Search over strain along [11-20] under uniaxial stress for a chosen band gap of MoS2 (P6_3/mmc)

This search sought the strain along [11-20] under uniaxial stress giving MoS2 (P6_3/mmc) a band gap of 1.04 eV, within 0.01 eV. All runs used GFN1-xTB with tblite 0.8.0. Runs were possible only at -1.5, -0.75, +0.75 and +1.5 %.

At -0.75 %, the first run gave 1.11 eV. One run above the target left the direction open, so the next was made at +0.75 %. It gave 1.04 eV. The run at +0.75 % gave 1.04 eV, which met the target of 1.04 eV. In total, two runs were made.